We search 10 crystals of space group P4/nmm for one with a maximum zone-centre phonon frequency without LO shift of 836.4 cm⁻¹ to within 30.0 cm⁻¹, computing each candidate in turn with LDA in Quantum ESPRESSO 7.5. The candidates and their volume per atom, as obtained in earlier calculations, are:

```
candidate  volume per atom (Å³)
BaCdPF                     21.0
YClO                       15.8
LiHO                        8.0
CaClF                      15.8
WO3                        13.6
KMgSb                      29.4
BaHI                       26.4
BaCuSeF                    19.0
BaCuTeF                    21.4
LaClO                      18.4
```

Prior data on crystals of space group P4/nmm link a larger volume per atom with a lower maximum zone-centre phonon frequency without LO shift in most cases. This relation directs the search.

First, LiHO is calculated, yielding 3797.3 cm⁻¹. To lower the result, the search moves to a larger volume per atom with BaHI (26.4 Å³), which gives 817.7 cm⁻¹. This is the crystal sought, and the search ends after two runs.